Here the target is a basal-plane lattice thermal conductivity at 300 K of 42.4 W/(m K), within 1.0 W/(m K). There are 10 crystals of space group P3m1 to choose from. We work through them one at a time with PET-OMAD-S in UPET 0.3.1. Below is the transverse speed of sound for each candidate. These values come from earlier calculations.

```
candidate    transverse speed of sound (km/s)
AlGaSbAs                                 2.46
Al2GaP3                                  3.83
Al2GaN3                                  5.07
Al2Ga4As3P3                              3.06
MgZnO2                                   3.09
GaAlSb2                                  2.32
Al2GaSb3                                 2.44
Si7Ge5                                   3.54
AlIn3As4                                 2.25
Al2GaAs3                                 2.94
```

In crystals of space group P3m1, transverse speed of sound and basal-plane lattice thermal conductivity at 300 K mostly move together. Those with a higher transverse speed of sound tend to have a higher basal-plane lattice thermal conductivity at 300 K. We choose with this in mind. Our first choice is AlGaSbAs. The calculation gives 17.1 W/(m K). This is below the target. Next comes Al2Ga4As3P3, whose transverse speed of sound is higher: 3.06 km/s. It gives 33.7 W/(m K). The last two results, joined by a straight line, point to a transverse speed of sound of roughly 3.37 km/s. Next: Si7Ge5 (3.54 km/s), result 44.8 W/(m K). That is too high. So we pick a crystal with a lower transverse speed of sound: MgZnO2, whose transverse speed of sound is 3.09 km/s. It gives 41.9 W/(m K). This is the crystal we were looking for.